The task is to find, among 10 films with (110) faces, a crystal with a work function of 4.098 eV, to within 0.060 eV. Each candidate is calculated separately with vdW-DF-C09 in SIESTA.

Earlier calculations provide a useful starting point. The table lists the mean nearest-neighbour distance of every candidate.

```
candidate        crystal structure                    film  mean nearest-neighbour distance (Å)
LiBi(110)                   P4/mmm                  16.5 Å                                 3.11
CoSi2(110)                       –  9 Å, Si at the surface                                 2.31
Co5Mo4Si6(110)                   –  9 Å, Mo at the surface                                 2.31
Li4Cd2CuAg(110)                  –  9 Å, Cu at the surface                                 2.64
Ga4Ni3(110)                   C2/m                  10.9 Å                                 2.39
InNi2Sn(110)               Heusler                   4.5 Å                                 2.66
TiTaAl2Ag4(110)                  –  8 Å, Ta at the surface                                 2.69
Li4Cd2AgAu(110)                  –  9 Å, Au at the surface                                 2.73
V4Co5Si6(110)                    –   9 Å, V at the surface                                 2.30
V(110)                         bcc                  16.7 Å                                 2.52
```

Among films with (110) faces, a larger mean nearest-neighbour distance has mostly gone with a smaller work function in earlier results. This helps us decide which candidate to try.

We begin with CoSi2(110). Its work function comes out as 4.855 eV.

We are above the target, so the next crystal should have a larger mean nearest-neighbour distance. InNi2Sn(110) fits, with 2.66 Å, and gives 4.443 eV.

That is too high, so next we pick a crystal with a larger mean nearest-neighbour distance: TiTaAl2Ag4(110), at 2.69 Å. It gives 4.370 eV.

Too high. To bring the value down, we move to a larger mean nearest-neighbour distance. The next candidate is Li4Cd2AgAu(110) with 2.73 Å, and it gives 3.374 eV.

No crystal turned up this time. Taken together, the results and the search rule point to a mean nearest-neighbour distance between 2.69 Å and 2.73 Å. Yet every candidate still untried lies outside that interval. So the search closes here, and the best result remains that of TiTaAl2Ag4(110), with 4.370 eV.